Finding the share of Sb replaced by P that gives AlSb (zinc blende) a target entropy at 298 K

We want the entropy at 298 K of AlSb (zinc blende) to come to 21.6 J/(K·mol of atoms), give or take 0.6 J/(K·mol of atoms), and we look for the share of Sb replaced by P that does this. Each run is a PBEsol calculation in VASP 6.6.1. The available settings are 0, 25, 50, 75 and 100 %, and no others can be used for a run.

We start at 75 % and obtain 24.4 J/(K·mol of atoms).

We are above the target and need a second point to find the direction. At 100 % the result is 21.2 J/(K·mol of atoms).

With this, we are within the tolerance of the target, and no further runs are needed.